Calculations with MACE-MPA-0 in MACE 0.3.16 are used, one candidate at a time, to find which of 12 crystals of three elements reaches an elastic constant C11 of 112.1 GPa, allowing 20.0 GPa. The table below lists the mean nearest-neighbour distance for each candidate, taken from earlier calculations.

```
candidate  structure  mean nearest-neighbour distance (Å)
Nb3AlN4        Pm-3m                                 2.20
Mg4VN4         P-43m                                 2.05
NiPd3Si4          R3                                 2.43
CoNiSn2        P-3m1                                 2.59
LuCuO2          R-3m                                 1.94
Cu2AgIr        I-4m2                                 2.66
HfNiPb5       P4/mmm                                 2.99
Zr5C2N3         R-3m                                 2.31
AlWN2           P3m1                                 1.90
TiNi2W        P4/mmm                                 2.64
KAl9Co2       P6/mmm                                 2.53
Ga2AuPd      Heusler                                 2.77
```

Earlier results for crystals of three elements point to a tendency for the elastic constant C11 to be lower when the mean nearest-neighbour distance is larger, and the search makes use of this.

The calculation for Nb3AlN4, the first candidate, yields an elastic constant C11 of 547.5 GPa.

The value is too high, which points to a larger mean nearest-neighbour distance. The next choice, Ga2AuPd at 2.77 Å, yields 95.1 GPa.

The result lies within the allowed deviation from the target, and this crystal ends the search.